Volume per atom of Fe3SiSn (R3m) as a function of biaxial strain in the (0001) plane

The biaxial strain in the (0001) plane at which the volume per atom of Fe3SiSn (R3m) equals 14.79 Å³, to within 0.03 Å³, is found by calculations in VASP with PBE. The calculations are restricted to the settings -1, 0, +1 and +2 %.

First run: +1 %, result 14.61 Å³.

The last result is too low, and stretching a crystal usually gives it more volume. Accordingly, +2 % is tried next. It yields 14.81 Å³.

This meets the target 14.79 Å³ within the tolerance. The search ends, having taken two runs.

Interpolation places exactly 14.79 Å³ at roughly +1.90 %.